# Search among crystals of space group I-42d for a given band gap

Aim: find which of 9 crystals of space group I-42d has a band gap of 1.22 eV, within 0.05 eV. The band gap is calculated with PBE in VASP 6.6.1, one candidate at a time. The structures used here come from a relaxation with PBEsol. That step came first.

Each candidate's mean atomic mass is already available:

| candidate | mean atomic mass (u) |
|---|---|
| InAgS2 | 71.70 |
| ZnCdTe2 | 108.25 |
| GeSnAs2 | 85.30 |
| CdGeP2 | 61.75 |
| AgGaS2 | 60.43 |
| GeSnP2 | 63.32 |
| MgSiN2 | 20.10 |
| InCuSe2 | 84.08 |
| In2AsP | 83.88 |

Guide for the search: in earlier results for crystals of space group I-42d, the band gap is mostly smaller where the mean atomic mass is higher. In2AsP is calculated first. The band gap is 0.20 eV. The last result is too low, so the search moves to a lower mean atomic mass. CdGeP2 (61.75 u) gives 0.87 eV. A straight line through the last two results puts the target at a mean atomic mass of about 50.19 u. Closest among those left is AgGaS2 (60.43 u), which gives 0.94 eV. The result is too low. Next is a crystal with a lower mean atomic mass: MgSiN2, with 20.10 u. It gives 3.50 eV. Status after four runs: no crystal found. The wanted mean atomic mass lies between 20.10 u and 60.43 u, according to the data and the search rule. No candidate left to try has a mean atomic mass in this window. The closest result came from AgGaS2 (0.94 eV).